On the density of crystals that contain hafnium and the choice of a crystal with a set value

Among 9 crystals that contain hafnium, a crystal with a density of 6.1 g/cm³, within 0.2 g/cm³, was sought by calculating the density of one candidate after another with RPBE in the unnamed code. The mean atomic mass of each candidate is already known and is listed in the following table.

| candidate | structure | mean atomic mass (u) |
|---|---|---|
| BaCaHfTiO6 | F-43m | 50.0 |
| HfV2 | cubic Laves | 93.5 |
| ZrHfTiN3 | I4mm | 59.9 |
| BaHfTiSnO6 | F-43m | 57.8 |
| BaSrHfTiO6 | F-43m | 54.7 |
| Zr2HfTi2NbN6 | Amm2 | 52.8 |
| MgHfO3 | I4/mcm | 50.2 |
| HfMoN2 | P-6m2 | 75.6 |
| HfN | rock salt | 96.2 |

The choice was guided by earlier results for crystals that contain hafnium, in which a higher mean atomic mass usually accompanied a higher density. For ZrHfTiN3, the first crystal calculated, the density is 8.7 g/cm³. Too high a value calls for a lower mean atomic mass, so BaCaHfTiO6, with 50.0 u, follows and gives 6.1 g/cm³. Its result meets the target of 6.1 g/cm³ within the tolerance, which identifies it as the crystal sought.